Target: a minimum direct gap of 3.063 eV, within 0.090 eV, among 11 crystals that contain oxygen. Each candidate is calculated separately with LDA in VASP 6.6.1. The calculations used structures previously relaxed with HSE06. Candidates and their known mean atomic mass:

```
candidate           mean atomic mass (u)
TiSiO4 (F-43m)                      23.3
ScTaPb2O6 (P2_1/c)                  73.6
Nb6PbO16 (Amm2)                     44.4
Ga2O3 (Pbcn)                        37.5
ScNbO4 (I4_1/a)                     33.6
SrO2 (Cmcm)                         39.9
TeO2 (P4_12_12)                     53.2
SiGeN2O (Cc)                        28.9
ZnSnO3 (R-3)                        46.4
SnSiO4 (F-43m)                      35.1
SrBi2O6 (P-31m)                     66.8
```

Earlier results for crystals that contain oxygen show that those with a higher mean atomic mass mostly have a smaller minimum direct gap. This guides the choice of candidates.

1. First, Nb6PbO16 is calculated, giving 2.311 eV.
2. This is too low, so a crystal with a lower mean atomic mass is next: SiGeN2O, with a mean atomic mass of 28.9 u. It gives 3.902 eV.
3. Linear estimate from the last two points: target at a mean atomic mass of about 37.1 u. Closest remaining candidate: Ga2O3, at 37.5 u. Result: 2.738 eV.
4. A straight line through the previous two results gives a mean atomic mass of about 35.1 u for the target. Next is SnSiO4 (35.1 u), the nearest remaining, with 3.015 eV.

This crystal satisfies the tolerance for the target value 3.063 eV, which ends the search after four runs.